Task: determine the strain along [0001] under uniaxial stress for which the volume per atom of Mn6GaBi (P-6m2) equals 13.69 Å³ to within 0.01 Å³, using PET-OMat-S calculations in UPET 0.3.1. Restrict the search to -0.8, 0, +0.8 and +1.6 %, since these are the only settings at which runs can be carried out.

The first run, at 0 %, gives 13.74 Å³. At present the value is too high. It is known that stretching a crystal usually gives it more volume, so the search moves to -0.8 %. This gives 13.69 Å³. That lies within the tolerance, and the search is complete after two runs.